Finding the share of Ge replaced by C that gives SiGe (zinc blende) the wanted Debye temperature

The goal is a Debye temperature of 466.6 K for SiGe (zinc blende), with a tolerance of 10.0 K, and the setting we vary is the share of Ge replaced by C. Each run is a PBEsol calculation in CP2K 2026.2. Runs exist for 0, 25, 75 and 100 %. Those are the only settings we can pick from.

So first we try 75 %. That gives 767.7 K.
The result is too high. To find out which direction helps, we make a second run at 25 %, which comes out at 497.9 K.
That step went the right way, but not far enough, so we go further, to 0 %. It gives 445.8 K.
The search ends without a match. Settings 0 % and 25 % are neighbours, and the target of 466.6 K lies between their results, but neither result is within the tolerance. The closer of the two is 0 %, at 445.8 K. Drawing a straight line between the two results, the target would be reached at about 10 %.